### Screening crystals of space group Pa-3 by band gap

Goal of this workflow: among 10 crystals of space group Pa-3, find one whose band gap is within 0.30 eV of 2.63 eV. The candidates are calculated one at a time in the unnamed plane-wave code at the HSE06 level. Earlier calculations give the mean nearest-neighbour distance of all candidates, collected in the following table.

| candidate | mean nearest-neighbour distance (Å) |
|---|---|
| ZnO2 | 1.670 |
| CdO2 | 1.744 |
| PtN2 | 1.631 |
| SiO2 | 1.810 |
| MgO2 | 1.667 |
| MoP2 | 2.287 |
| PdSe2 | 2.443 |
| GeN2 | 1.626 |
| PtSe2 | 2.528 |
| SnO2 | 2.077 |

In earlier results for crystals of space group Pa-3, the band gap was mostly smaller where the mean nearest-neighbour distance was larger. We use that to pick the next candidate.

1. To begin, we calculate CdO2 and obtain 3.06 eV.
2. The result is above the target. Next is SiO2, whose mean nearest-neighbour distance is larger at 1.810 Å, and it comes out at 6.64 eV.
3. With SiO2, the result moved away from the target. The mean nearest-neighbour distance is a useful guide here, but not a complete one. We need to come down, so we try PdSe2, whose mean nearest-neighbour distance of 2.443 Å is larger. The calculation gives 0.00 eV.
4. Going by a straight line through the last two points, the target should sit at a mean nearest-neighbour distance of about 2.192 Å. The best match still available is MoP2, with 2.287 Å. Its result is 0.00 eV.
5. Since we fell short, the next choice is SnO2, with a smaller mean nearest-neighbour distance of 2.077 Å. Its result is 2.67 eV.

The calculation for SnO2 gives 2.67 eV, so the target is met. In all, five runs were needed.